**Data for Sc (hcp): lattice parameter a against pressure**

Sought: the pressure that gives Sc (hcp) a lattice parameter a of 3.2403 Å, within 0.0090 Å. All runs were made with PBE in SIESTA. No settings other than 0, 1.5, 3 and 6 GPa were considered in the calculations.

A first run is made at 0 GPa. It gives 3.3129 Å. The next run used 3 GPa, which gave 3.2607 Å. This setting was chosen on the side indicated by physics, since pressure usually shortens the lattice parameters and the preceding value was too high. Since the target was approached but not reached, the setting is moved further, to 6 GPa. This gives 3.2170 Å. The closest result, 3.2607 Å, was obtained with 3 GPa, but it lies outside the tolerance, as does the result for the other neighbouring setting. Of the two settings, 3 GPa and 6 GPa, neither reaches 3.2403 Å, which lies between their results. Linear interpolation gives about 4.4 GPa.

All runs described above are listed in the table below, in the order in which they were carried out.

```
pressure (GPa)   a (Å)
0               3.3129
3               3.2607
6               3.2170
```